### Matching a required density within crystals of space group P3m1

Among 10 crystals of space group P3m1, I looked for one with a density of 9.426 g/cm³ to within 0.090 g/cm³, running PBE in VASP on one candidate after the other.

The mean atomic mass is already known for every candidate and is listed below.

```
candidate,mean atomic mass (u)
Si2Sn,58.29
Hf5C3,116.06
Si5C3,22.06
LaAl3N2,41.31
Ge2Sn,87.99
Si2Ge,42.93
Ga2AsP,61.34
CaBeBC,17.98
Al2GaAs3,58.08
Zn5CdS6,52.64
```

For crystals of space group P3m1, earlier results link a higher mean atomic mass to a higher density in most cases. This is used to pick the next candidate. Starting with Ga2AsP, the calculated density is 4.573 g/cm³. Since the value falls short, a candidate with a higher mean atomic mass comes next. That is Hf5C3 (116.06 u), which gives 9.389 g/cm³. With this result inside the tolerance, the search is complete after two runs.